Search among crystals of space group I-4 for a given elastic constant C33

Task: among 10 crystals of space group I-4, find one with an elastic constant C33 of 34.9 GPa (tolerance 3.0 GPa). Method: PET-OMAD-S, in UPET 0.3.1, one candidate per run.

Volume per atom of the candidates, from earlier calculations:

| candidate | volume per atom (Å³) |
|---|---|
| Si5SnN8 | 10.5 |
| SiSnS4 | 24.8 |
| SiGeO4 | 15.5 |
| AlGaCdS4 | 22.1 |
| HfCuAgHgS4 | 22.0 |
| AlGa4P5 | 20.2 |
| HfSnTe4 | 35.8 |
| CdCu2SiSe4 | 22.0 |
| InTlCu2Se4 | 24.6 |
| Li3TlH8N4 | 10.4 |

Earlier results for crystals of space group I-4 show that those with a larger volume per atom mostly have a lower elastic constant C33. This guides the choice among the candidates.

First candidate: AlGaCdS4, with an elastic constant C33 of 55.2 GPa. Too high, so a crystal with a larger volume per atom is next: InTlCu2Se4, with volume per atom 24.6 Å³. It gives 72.7 GPa. Result for InTlCu2Se4: further from the target, against expectation from volume per atom. The search continues nonetheless. Since the last result is too high, the next candidate has a larger volume per atom: SiSnS4, at 24.8 Å³, giving 32.9 GPa. This meets the target of 34.9 GPa, so the search ends with this crystal.